Finding the biaxial strain in the (001) plane that gives MnFe4Co3 (Cmm2) the wanted maximum atomic spin moment

Using GPAW 26.7.0 with PBE, I searched for the biaxial strain in the (001) plane at which the maximum atomic spin moment of MnFe4Co3 (Cmm2) comes to 2.623 μB, within 0.004 μB. The settings we could run are -1.5, -0.75, 0, +0.75 and +1.5 %. Nothing in between was computed.

Starting at -1.5 % gives 2.559 μB. First run: an extreme setting, and the value is too low. There is nothing further out in that direction, so the search moves the other way. 0 % gives 2.605 μB. A straight line through the last two runs reaches the target at about +0.59 %. The nearest available setting is +0.75 %, which gives 2.625 μB. Close enough to the target of 2.623 μB. Done after three runs.